Target density for BeO (P4_2/mnm): search over biaxial strain in the (110) plane

The aim is to find the biaxial strain in the (110) plane at which the density of BeO (P4_2/mnm) reaches 2.73 g/cm³, within 0.01 g/cm³. This is determined by calculations with PBEsol in the unnamed plane-wave code. Runs can be performed at 0, +1.5, +3 and +4.5 %, and at no other setting.

The first run, at 0 %, gives 2.91 g/cm³. It is known that stretching a crystal usually lowers its density. As the value was too high, the search moved to +1.5 %, and the result was 2.85 g/cm³. The linear estimate from the last two runs is about +4.5 %. The run is made at +4.5 %, the nearest available setting, and gives 2.73 g/cm³. The deviation from the target is within the tolerance. The search therefore ends.